Which pressure brings the volume per atom of ZnS (R3m) to 18.60 Å³ within 0.10 Å³? Runs with PBE+D3(BJ) in CP2K 2026.2 answer this. Calculations exist for 0, 3, 6 and 12 GPa and for no other settings.

We start at 0 GPa. The result is 19.53 Å³.

So far the result is too high. We know that pressure lowers the volume per atom. This points to 3 GPa, which gives 18.84 Å³.

That is closer, but not there yet. Going further, to 6 GPa, gives 18.26 Å³.

The search ends without a match. The target of 18.60 Å³ falls between the results for 3 GPa and 6 GPa, but both miss the tolerance. 3 GPa comes closest, at 18.84 Å³. Linear interpolation gives about 4.2 GPa for the target.